### Finding a target minimum direct gap among crystals that contain barium

Among 10 crystals that contain barium, which one comes to a minimum direct gap of 0.929 eV, within 0.100 eV? To find out, HSE06@PBE calculations are run in GPAW, one crystal at a time. These values rest on structures relaxed earlier with PBEsol.

Each candidate's mean atomic mass is known beforehand:

| candidate | structure | mean atomic mass (u) |
|---|---|---|
| Ba3NbGa3Si2O14 | P321 | 43.23 |
| BaS | rock salt | 84.70 |
| Ba2CaTeO6 | Fm-3m | 53.83 |
| BaPbC2S2N2Cl2 | Pm | 53.16 |
| BaHfS3 | P3m1 | 82.40 |
| BaZrAl2O6 | Imm2 | 37.85 |
| Ba2ZnSb2 | Ibam | 116.71 |
| BaNaZrBiO6 | F-43m | 55.65 |
| BaNa2S2 | P-3m1 | 49.49 |
| Ba2NbInO6 | P4/mmm | 57.84 |

To choose among the candidates, we use what earlier results show for crystals that contain barium: a higher mean atomic mass mostly comes with a smaller minimum direct gap.

We start with BaS. Its minimum direct gap comes out as 3.183 eV.

The result is too high. We move to a crystal with a higher mean atomic mass, Ba2ZnSb2 (116.71 u), which gives 0.952 eV.

This crystal is the one that was looked for, so the search stops here.